# The biaxial strain in the (0001) plane at which GeC (P6_3mc) reaches the wanted in-plane stress

Our aim was to tune the biaxial strain in the (0001) plane until the in-plane stress of GeC (P6_3mc) came within 1.000 GPa of 5.146 GPa. All runs were done in CP2K 2026.2 with LDA. The calculations could be done at -2, -1, +1 and +2 % only.

At -1 %, the result is -5.559 GPa.

So far the value is too low. We know that more stretching needs more tensile stress, so the next step was +1 %, which gave 5.073 GPa. This is close enough to 5.146 GPa, and we are done after two runs.